Share of Na replaced by Li and the lattice parameter a of Na (bcc)

The share of Na replaced by Li is sought at which the lattice parameter a of Na (bcc) comes to 3.597 Å, within 0.040 Å. The lattice parameter a is calculated with AM05 in VASP 6.6.1. Given: calculations can be carried out at 0, 37.5, 87.5 and 100 % and at no intermediate or further setting.

At 0 %, the first run gives 4.173 Å.
Since the first run already sat at an end of the range and came out too high, every remaining candidate lies on one side of it. Next: 87.5 %. Result: 3.571 Å.
This is close enough to the target, and the search ends here after two runs.
Interpolation between the runs places exactly 3.597 Å at about 83.7 %.